This section finds the share of Pb replaced by Sn at which the lattice parameter a of SrPb3 (Cu3Au type) comes to 5.0536 Å, within 0.0090 Å, using calculations with PBE in VASP. Calculations are available only at 0, 33.3, 66.7 and 100 %.

The search begins at 100 %, which gives 4.8798 Å.

The search began at the end of the range of settings, where the result came out too low. This leaves settings on one side only. With 33.3 % the calculation gives 4.9997 Å.

A straight line through the last two runs reaches the target at about 3 %. The nearest available setting is 0 %, which gives 5.0554 Å.

This meets the target of 5.0536 Å within the tolerance, which ends the search.